Candidates are calculated one after another until one has a maximum zone-centre phonon frequency without LO shift of 297.5 cm⁻¹, within 30.0 cm⁻¹. The pool holds 13 crystals of 5 elements. The method is PET-OMat-S in UPET 0.3.1.

Earlier calculations provide the bulk modulus for all candidates. The table gives them.

```
candidate      structure  bulk modulus (GPa)
Hf4Ti2SiGeO16      P-4m2                 203
Zn2Hg2TeSeS2          Pm                  49
Zn2Hg6Te6SeS         R3m                  37
Li6Zn2Ir6GeSn       Fmm2                 133
MgAg2HgAs2S6          P1                  27
SrMnFeAsO6            R3                  94
Mg2Ni4RhRuC2      I4/mmm                 183
ZrHfTaNbO8          Cmm2                 203
AlInCdTe2S2           C2                  28
HfZn4Si2GeN8          P1                 163
ZrHf4TiSi2O16      P-4m2                 196
MgCdCu4Sn2S8       P-42m                  63
Mg2Cd2TeSeS2        Amm2                  45
```

Earlier results for crystals of 5 elements show a trend. Those with a higher bulk modulus mostly have a higher maximum zone-centre phonon frequency without LO shift. This guides the choice of candidate. For Zn2Hg6Te6SeS, the first candidate, the maximum zone-centre phonon frequency without LO shift is 243.2 cm⁻¹. A result that is too low calls for a higher bulk modulus. The candidate Zn2Hg2TeSeS2 has 49 GPa. It yields 281.0 cm⁻¹. With this result the search is complete after two runs. This crystal is the answer.